Identifying a crystal with the required volume per atom from among crystals that contain aluminium

We require a crystal, from 12 crystals that contain aluminium, whose volume per atom is 17.534 Å³ (tolerance 0.600 Å³). Each candidate is calculated in turn with the chgnet package at the CHGNet 0.3.0+D3(BJ) level. For guidance, the mean atomic mass of each candidate, already known, is tabulated below.

| candidate | mean atomic mass (u) |
|---|---|
| GaAl3N4 (Pm-3m) | 25.84 |
| AlInP2 (P-4m2) | 50.94 |
| Al2Se3 (C2/m) | 58.18 |
| AlInS3 (Cm) | 47.60 |
| AlGa6InP8 (Pm) | 50.50 |
| AlGaO3 (C2/m) | 28.94 |
| CaAl2SnO6 (R32) | 30.87 |
| Al2GaN3 (P3m1) | 27.62 |
| AlInAs2 (R3m) | 72.91 |
| Al2Ga2SbAsP2 (Cm) | 56.51 |
| AlSb (wurtzite) | 74.37 |
| AlAs (zinc blende) | 50.95 |

Among crystals that contain aluminium, a higher mean atomic mass has generally gone with a larger volume per atom in earlier results, and the search is steered accordingly. Starting with AlInP2, the volume per atom comes out at 22.200 Å³. Since the value is too high, the search moves to a lower mean atomic mass and takes AlInS3 (47.60 u), which yields 20.306 Å³. Being too high, this points towards a lower mean atomic mass. The candidate CaAl2SnO6, with a mean atomic mass of 30.87 u, gives 10.116 Å³. Search closed after three runs. On the results to date and the rule used to guide the search, the required crystal should have a mean atomic mass between 30.87 u and 47.60 u. None of the candidates not yet tried falls within that range. The nearest result was that of AlInS3, at 20.306 Å³.